Target: a minimum direct gap of 0.9 eV for In8Te3Se3S2 (Pm), with a tolerance of 0.1 eV. We vary the biaxial strain in the (001) plane and calculate each case with r2SCAN+D3(BJ) in VASP 6.6.1. Any run has to use one of -1, 0, +1 and +2 %. Settings in between are not available.

The first calculation is at +2 %, and it gives 0.4 eV. The first run used a setting at the end of the range. Its result was too low. Only settings on one side remain. The next run uses +1 %. It gives 0.5 eV. We moved toward the target but not far enough. The next run, at 0 %, gives 0.7 eV. A straight line through the last two runs reaches the target at about −1.0 %. The nearest available setting is −1 %, and it gives 0.9 eV. That is inside the tolerance. No further runs are needed.